Among 12 crystals of space group Imm2, one is sought whose transverse speed of sound equals 3.9 km/s within 0.1 km/s. The candidates are calculated one after the other with PBEsol in the unnamed code.

For each candidate, the mean nearest-neighbour distance has already been calculated. The values are as follows.

| candidate | mean nearest-neighbour distance (Å) |
|---|---|
| MgCdHg3Te5 | 2.806 |
| LiIn2BiSeS | 2.576 |
| Ga5As4P | 2.413 |
| Al5AsP3N | 2.256 |
| Ge2SnC3 | 2.003 |
| HfTa2Nb2C5 | 2.221 |
| Al3SbAsP | 2.465 |
| TaNbN2 | 2.206 |
| ZrTiVN3 | 2.092 |
| Mg4CdSe4S | 2.543 |
| In5AsP3N | 2.456 |
| Ga5AsP3N | 2.267 |

Among crystals of space group Imm2, the transverse speed of sound has in earlier results mostly fallen as the mean nearest-neighbour distance rises, and the search is guided accordingly.

1. The first candidate is Ga5AsP3N, whose transverse speed of sound comes out as 3.4 km/s.
2. The result lies below the target. The next choice is therefore TaNbN2, whose mean nearest-neighbour distance of 2.206 Å is smaller. Its result is 4.7 km/s.
3. A straight line through the last two results puts the target at a mean nearest-neighbour distance of about 2.244 Å. Of the crystals left, Al5AsP3N comes nearest, with 2.256 Å. It gives 4.1 km/s.

The search therefore ends without a match. On the evidence of the results so far and the rule that guided the search, the wanted crystal should have a mean nearest-neighbour distance between 2.256 Å and 2.267 Å, yet none of the untried candidates falls within that interval. The closest value obtained was that of Al5AsP3N, at 4.1 km/s.